Using PBEsol in Quantum ESPRESSO 7.5, we calculate the minimum direct gap of 14 crystals of space group R3m one at a time until one reaches 1.1 eV, within 0.1 eV. The formation energy of every candidate is already known from earlier calculations and is collected below.

| candidate | formation energy (eV/atom) |
|---|---|
| Al7GaP8 | -0.5566 |
| BaCaTi2O6 | -3.2042 |
| Mg5Te4Se | -0.8846 |
| ZnCd3Te3Se | -0.4023 |
| HgPbSeS | -0.2915 |
| YInN2 | -0.7717 |
| MgZn3HgS5 | -0.7875 |
| Al4GaN5 | -1.2984 |
| Hf2NiPtSn2 | -0.8243 |
| Zn5Te4Se | -0.4287 |
| Zn2CdHgS4 | -0.5785 |
| ZnCdSe2 | -0.5859 |
| CsNO3 | -1.1407 |
| Sc2AlGaN4 | -1.3843 |

Within crystals of space group R3m, earlier results link a higher formation energy to a smaller minimum direct gap in most cases, which offers a guide for the search.

We begin with Mg5Te4Se, for which the calculation gives 1.9 eV. As the value is too high, the next candidate should have a higher formation energy. For HgPbSeS, with -0.2915 eV/atom, the calculation gives 0.7 eV. Drawing a straight line through the two most recent results, the target corresponds to a formation energy of roughly -0.4892 eV/atom. Of the candidates left, Zn5Te4Se (-0.4287 eV/atom) is nearest, and its result is 0.7 eV. Being below the target, this result leads us to YInN2, which has a lower formation energy of -0.7717 eV/atom. The calculation returns 0.9 eV. Since the value is too low, we move to a crystal with a lower formation energy, namely Hf2NiPtSn2 at -0.8243 eV/atom. Its result is 1.1 eV. This crystal is therefore the one being looked for, and the search stops.